## InN (wurtzite): volume per atom controlled by pressure

The question is which pressure gives InN (wurtzite) a volume per atom of 15.0 Å³, allowing 0.1 Å³. It is settled by r2SCAN calculations in VASP. The data cover the settings 0, 1.5, 3 and 6 GPa and no others.

At 0 GPa, the starting point, the result is 15.6 Å³. The value so far is too high. Since pressure lowers the volume per atom, the next setting is 3 GPa, on the side this points to. It gives 15.3 Å³. Drawing a straight line through the two latest results puts the target near 6.0 GPa. At 6 GPa, the nearest setting, the result is 15.0 Å³. Here the result is close enough to 15.0 Å³ to fall within the tolerance, which ends the search.